At which biaxial strain in the (001) plane does the volume per atom of LuYTa2O8 (C2) come to 12.660 Å³, within 0.030 Å³? We answer this with MACE-MPA-0 calculations in MACE 0.3.16. The available settings are limited to -2.4, -1.2, 0, +1.2 and +2.4 %.

The first result, at −1.2 %, is 12.168 Å³.

It is known that stretching a crystal usually gives it more volume. With the value too low, the next setting is +1.2 %, and it gives 12.487 Å³.

By a straight line through the last two points, the target lies near +2.5 %. At +2.4 %, the closest available, the result is 12.649 Å³.

The target, 12.660 Å³, is met within tolerance. Search complete.